Using r2SCAN in VASP, we calculate the ionisation energy of 12 films that contain tungsten one at a time until one comes to 7.23 eV, within 0.20 eV. The following table collects the band gap of the candidates, as found in earlier calculations.

\begin{tabular}{lrrr}
\hline
candidate & crystal structure & film & band gap (eV) \\
\hline
WSiC2(11-20) & R3m & 6.2 Å & 0.18 \\
TiWO4(100) & Pmn2\_1 & 5.7 Å & 0.35 \\
BaWO4(110) & I4\_1/amd & 8.5 Å & 4.74 \\
CaWO4(101) & I4\_1/a & 14.2 Å & 4.56 \\
WO3(100) & P4/ncc & 7.9 Å & 2.46 \\
Ag4WO4(001) & I4/mmm & 7.3 Å & 0.15 \\
YWN3(001) & C2/c & 8.7 Å & 1.88 \\
SrWO4(001) & I4\_1/a & 11.8 Å & 4.77 \\
ZnWO4(001) & P2/c & 12.3 Å & 3.09 \\
Sr2MgWO6(100) & I4/m & 11.0 Å & 2.17 \\
HfWO4(100) & P4/nmm & 3.5 Å & 0.27 \\
TiWO5(100) & Pmn2\_1 & 7.6 Å & 2.58 \\
\hline
\end{tabular}

Earlier results for films that contain tungsten show that those with a larger band gap mostly have a higher ionisation energy. This guides the choice of the next candidate.

The first candidate is ZnWO4(001), with an ionisation energy of 8.04 eV.

That is too high, so next we take a crystal with a smaller band gap: Sr2MgWO6(100), whose band gap is 2.17 eV. It gives 5.58 eV.

Fitting a straight line to the last two results gives a band gap of about 2.79 eV for the target. The best match left is TiWO5(100), with 2.58 eV, and it gives 7.34 eV.

This is the crystal we were looking for, and the search ends here.